The question here is what share of S replaced by Se brings the lattice parameter b of YS (rock salt) to 3.926 Å, to within 0.008 Å. Calculations with PBEsol in VASP answer it. For this check, the available settings are 0, 33.3, 66.7 and 100 %, so the answer has to come from one of those.

At 100 % the result is 4.032 Å.

The value from the first run is too high, and that run used the end setting of the range. So the only settings worth trying are on the opposite side. With 66.7 % the result is 4.010 Å.

Still short of the target in the right direction, so I continued to 33.3 % and got 3.926 Å.

That meets the target of 3.926 Å within the tolerance. The search is finished.